At what biaxial strain in the (0001) plane does Si (P6_3/mmc) have a minimum direct gap of 0.928 eV, within 0.030 eV? This is determined by calculation, using SCC-DFTB in DFTB+ 25.1. Calculations can only be run at the following settings: 0, +1.2, +2.4 and +3.6 %.

The initial run was made at 0 % and gave 1.256 eV. Because the first setting was at the edge of the range and its value was too high, the remaining settings all lie in one direction. +2.4 % follows and returns 0.923 eV. The value falls within tolerance, which concludes the search after two runs. Interpolated between runs, the setting for exactly 0.928 eV is approximately +2.36 %.